Which of 8 crystals that contain tantalum has an elastic constant C33 of 660.7 GPa, within 20.0 GPa? Candidates are calculated one after another with PBE in the unnamed plane-wave code. From previous calculations, the volume per atom is available for each candidate. These values are given below.

| candidate | structure | volume per atom (Å³) |
|---|---|---|
| Ta5W2C7 | R-3m | 11.00 |
| Ba4TaNbAl2O12 | I4/mmm | 13.14 |
| TaW3 | R-3m | 16.54 |
| TaAs | I4_1md | 17.59 |
| TaP | I4_1md | 15.88 |
| K2TaBiO6 | P4/mmm | 14.15 |
| TaN | I4_1md | 10.93 |
| TaNb2N3 | P-6m2 | 10.94 |

The choice is guided by a trend seen in earlier results for crystals that contain tantalum: as the volume per atom rises, the elastic constant C33 mostly falls.

TaAs is calculated first, giving 252.5 GPa.

Since the value is too low, Ba4TaNbAl2O12 is calculated next for its smaller volume per atom of 13.14 Å³. The result is 210.6 GPa.

Contrary to the rule of thumb, Ba4TaNbAl2O12 lies further from the target, which shows that the volume per atom alone does not decide. The search goes on. Since the value is too low, TaN is calculated next for its smaller volume per atom of 10.93 Å³. The result is 661.3 GPa.

The crystal sought is thus identified after three runs.